### Which of the crystals that contain arsenic reaches the wanted longitudinal speed of sound?

We search 14 crystals that contain arsenic for one with a longitudinal speed of sound of 5.684 km/s, within 0.100 km/s, and calculate each candidate in turn with MACE-MPA-0 in MACE. The known mean atomic mass of every candidate appears in the following table.

```
candidate           mean atomic mass (u)
Al8In2SbAs4P5 (Cm)                    51
Al3Ga2As3P2 (Cm)                      51
Al3Sb3As4P2 (Cm)                      67
Al2GaIn3As4P2 (C2)                    69
Al3BAs2P2 (Pmm2)                      38
B6Sb5As (Cm)                          62
Al3As2P (Imm2)                        44
In4AsPO10 (P1)                        45
Li2ScAsS4 (C2/m)                      33
Ga5SbAs2N2 (P1)                       65
Zr5As3C2 (R-3m)                       70
CdSnAsP (R3m)                         84
AlGaIn2AsP3 (Cm)                      62
AlGa5SbAs5 (P3m1)                     73
```

The choice of candidates follows earlier results for crystals that contain arsenic, in which those with a higher mean atomic mass mostly show a lower longitudinal speed of sound.

We start with Al8In2SbAs4P5, which gives 5.888 km/s. We need a lower result, so we take B6Sb5As, with a higher mean atomic mass of 62 u. The calculation gives 5.731 km/s. This crystal matches the target of 5.684 km/s, and the search ends.